We seek the biaxial strain in the (0001) plane at which AlBSbAs (R3m) has a density of 4.522 g/cm³, within 0.008 g/cm³. The answer comes from r2SCAN calculations in VASP. The available settings are -0.75, 0, +0.75 and +1.5 %. No others can be used.

The search begins at 0 %, with a result of 4.577 g/cm³. A value that is too high calls for a change of setting. Since stretching a crystal usually lowers its density, the change went toward +0.75 %. This gave 4.525 g/cm³. The value falls within the tolerance. The search took two runs in all.